In this example we want to find the pressure at which the isotopically pure lattice thermal conductivity at 300 K of ScBO3 (R-3c) comes to 15.98 W/(m K), within 0.07 W/(m K). We answer this with calculations using PBEsol in VASP 6.6.1. Only 0, 1.5, 3 and 4.5 GPa are available as settings for the runs, and any answer must be chosen from among them.

We begin with a first run at 0 GPa, which gives 15.28 W/(m K).

Since the first run sat at the edge of the available settings and its value was too low, all remaining candidates lie on one side. Of these, 3 GPa comes next, and it gives 16.17 W/(m K).

With the target enclosed by the results at 0 GPa and 3 GPa, we calculate at 1.5 GPa in between and obtain 15.82 W/(m K).

Since 1.5 GPa and 3 GPa are neighbours and the target 15.98 W/(m K) lies between their results, there is nothing left to try, and neither result is close enough. The best we can offer is 1.5 GPa, with 15.82 W/(m K). A straight line through the two results reaches the target at roughly 2.2 GPa.

Before moving on, let us collect the runs we have just described in one table, keeping the order in which they were done.

```
pressure (GPa)  lattice thermal conductivity at 300 K, single isotopes (W/(m K))
0                                                                          15.28
3                                                                          16.17
1.5                                                                        15.82
```